Using FLEUR MaX-R8.1 with WC, we determine the biaxial strain in the (111) plane at which the band gap of SiPbO3 (cubic perovskite) comes to 1.519 eV, allowing a tolerance of 0.020 eV. Prior to these calculations, the structures were relaxed with PBE. Runs are limited to -1.6, -0.8, 0, +0.8 and +1.6 %, and no intermediate settings are available.

At 0 %, the starting point, the result is 1.287 eV. Because this is below the target and one run cannot show the trend, a second run at +1.6 % is needed. It yields 1.035 eV. A linear estimate from the last two results places the target near -1.47 %. We therefore run at -1.6 %, the closest available setting, and obtain 1.521 eV. With this, the target of 1.519 eV is met within the tolerance, and the search stops here.